Here the question is which of 10 crystals that contain indium reaches a minimum direct gap of 0.47 eV, give or take 0.09 eV. The minimum direct gap is computed for one candidate at a time, with HSEsol in VASP. The atomic positions and cell shapes had already been relaxed with r2SCAN, not with the method used for these calculations.

Each candidate is listed with its mean atomic mass, which is known beforehand.

```
candidate	mean atomic mass (u)
GaIn2N3 (P3m1)	56.90
AlGa2In3Sb6 (Cm)	103.45
AlGa3In2Sb6 (P3m1)	99.70
YSc2In2N5 (R3m)	47.85
VInO4 (Cmmm)	38.29
LiInO2 (R-3m)	38.44
In2AsP (R3m)	83.88
Sc5InN6 (P4/mmm)	35.30
ScAl3In4N8 (Pm)	43.58
Ga2In4As3P3 (P3m1)	76.37
```

For crystals that contain indium, earlier results suggest that the minimum direct gap is mostly smaller where the mean atomic mass is higher. We use this as a guide. The search begins with YSc2In2N5, for which the minimum direct gap is 2.77 eV. The value is too high. AlGa2In3Sb6, whose mean atomic mass is higher at 103.45 u, comes next and gives 0.41 eV. This crystal therefore meets the target of 0.47 eV, and the search is complete.